## Tuning the band gap of PbSe (rock salt) by pressure

The question is which pressure brings the band gap of PbSe (rock salt) to 0.409 eV, within 0.010 eV. Each run uses HSE06@PBE in GPAW 26.7.0. All crystal structures had first been relaxed with r2SCAN. Only the settings 0, 1, 2 and 4 GPa are available for runs.

The first run, at 0 GPa, gives 0.688 eV. The first run used the extreme setting and gave a value that is too high, so only settings on one side remain. The next is 1 GPa, which gives 0.617 eV.

On a straight line through the last two points, the target lies at about 3.9 GPa. A run at the nearest setting, 4 GPa, gives 0.413 eV. The result lies within tolerance, and the search is complete after three runs.